I want to find the pressure at which the mean nearest-neighbour distance of GeSnC14 (P-4m2) reaches 1.646 Å, within 0.001 Å, using PBE calculations in VASP. Runs are possible at 0, 4, 8 and 16 GPa and at no other setting.

At 0 GPa the result is 1.672 Å. So far the result is too high. I know that pressure usually brings the atoms closer together, so the next setting to try was 4 GPa. It gave 1.665 Å. A straight line through the last two runs reaches the target at about 14.9 GPa. The nearest setting available is 16 GPa, which gives 1.646 Å. Good enough: the result is within tolerance, and I made three runs in total.

Below is each run I described above, listed in the order of running.

| pressure (GPa) | mean nearest-neighbour distance (Å) |
|---|---|
| 0 | 1.672 |
| 4 | 1.665 |
| 16 | 1.646 |